Which of 10 crystals of space group P6_3/m has a volume per atom of 12.4 Å³, within 0.7 Å³? We calculated the volume per atom with r2SCAN in GPAW, one candidate at a time. The known values of the mean atomic mass for the candidates are given in the following table.

```json
[
  {"candidate": "Ge3As4", "mean atomic mass (u)": 73.9},
  {"candidate": "BBr3", "mean atomic mass (u)": 62.6},
  {"candidate": "Ta3Te4", "mean atomic mass (u)": 150.5},
  {"candidate": "Ge3P4", "mean atomic mass (u)": 48.8},
  {"candidate": "Nb3Te4", "mean atomic mass (u)": 112.7},
  {"candidate": "Si3N4", "mean atomic mass (u)": 20.0},
  {"candidate": "Sn3N4", "mean atomic mass (u)": 58.9},
  {"candidate": "BiBr3", "mean atomic mass (u)": 112.2},
  {"candidate": "V3S4", "mean atomic mass (u)": 40.2},
  {"candidate": "Ge3N4", "mean atomic mass (u)": 39.1}
]
```

The choice of candidates was guided by earlier results for crystals of space group P6_3/m, in which a higher mean atomic mass mostly goes with a larger volume per atom. We began with Nb3Te4, for which the volume per atom is 26.3 Å³. Since the result is too high, V3S4, whose mean atomic mass is lower at 40.2 u, was calculated next, giving 16.7 Å³. To lower the result, we selected a crystal with a lower mean atomic mass: Si3N4, at 20.0 u. Its calculation yields 10.5 Å³. Linear estimation from the two most recent results points to a mean atomic mass of about 26.2 u. Among the remaining crystals, Ge3N4, with 39.1 u, is closest and gave 12.4 Å³. With 12.4 Å³, Ge3N4 meets the target of 12.4 Å³ after four runs.